### Finding the share of Ga replaced by Al that gives Ga8SbP7 (Cm) a target volume per atom

I look for the share of Ga replaced by Al at which the volume per atom of Ga8SbP7 (Cm) comes to 21.441 Å³, within 0.004 Å³, using PBE+D3(BJ) in SIESTA. I could only run the calculations at 0, 12.5, 62.5, 75 and 100 %.

The first run, at 62.5 %, gives 21.480 Å³. As the value is too high and one run leaves the direction open, my second run is at 100 %, with 21.443 Å³. This falls within the tolerance, so I ended the search.